Finding a crystal with the wanted band gap among crystals that contain selenium

Which of these 11 crystals that contain selenium has a band gap of 0.93 eV, within 0.08 eV? I calculated the band gap with PBEsol in VASP, one candidate at a time. Earlier calculations already give the formation energy for all candidates. Here they are:

```
candidate            formation energy (eV/atom)
SiSnSe (P4/nmm)                           -0.01
Sr2NiMoSe6 (Fm-3m)                        -0.71
Na3BSe2S (Cc)                             -0.83
MgGe2SeS2 (I4/mmm)                        -0.60
LiInSe (P4/mmm)                           -0.48
BePb4SeS4 (Cm)                            -0.52
SrMgSe2 (P4/mmm)                          -1.52
Li3TaTe2Se2 (F-43m)                       -0.78
InAgSe2 (Pmn2_1)                          -0.31
CaSn3SeS3 (P4/mmm)                        -0.87
Sr3SeO2 (I4/mmm)                          -2.31
```

I chose the next candidate using a trend from earlier results for crystals that contain selenium: where the formation energy is higher, the band gap is mostly smaller.

The first candidate is BePb4SeS4, and its band gap comes out as 0.67 eV.

Below the target, so I went to a lower formation energy. Sr2NiMoSe6 (-0.71 eV/atom) gives 0.00 eV.

Sr2NiMoSe6 did not follow the rule of thumb and moved away from the target, so formation energy alone does not decide it. The search goes on. Since the result is below the target, I picked CaSn3SeS3, with a lower formation energy of -0.87 eV/atom. Its result is 0.00 eV.

To bring the value up I chose SrMgSe2, with a lower formation energy (-1.52 eV/atom). It gives 0.89 eV.

This is the crystal I was looking for, so the search ends here.